One candidate at a time, calculations with PBE in VASP determine the effective electron mass until one of 15 crystals that contain scandium gives 0.52 mₑ within 0.04 mₑ. Each candidate already has a calculated band gap from earlier work, listed here:

```
candidate     structure  band gap (eV)
BaSc2HfO6        P4/mmm           1.55
ScInN2           Pna2_1           1.96
ScAlIn2N4            C2           1.49
ScBiN2             C2/m           0.43
YScAl2In2N6          C2           1.53
LaMgScO4           I4mm           2.78
Sc2O3              Ia-3           3.83
YScAlN3              Pm           0.67
ScAlIn2N4         P-42m           1.36
YSc2Al3N6          C2/m           0.84
ScIn3O6              Cm           1.57
Sc3AlGa2B2N8         C2           2.44
ScNbO4             Cmmm           2.11
ScAl2Ga2N5         C2/m           2.09
Mg2ScNbO6        P4/mmm           0.95
```

In earlier results for crystals that contain scandium, the effective electron mass is mostly larger when the band gap is larger. The candidates are chosen with this in mind. The first result, for YScAl2In2N6, is 0.19 mₑ. That is too low, so the next candidate has a larger band gap: ScInN2, with a band gap of 1.96 eV. It gives 0.50 mₑ. After two runs, ScInN2 reaches the target with a value of 0.50 mₑ.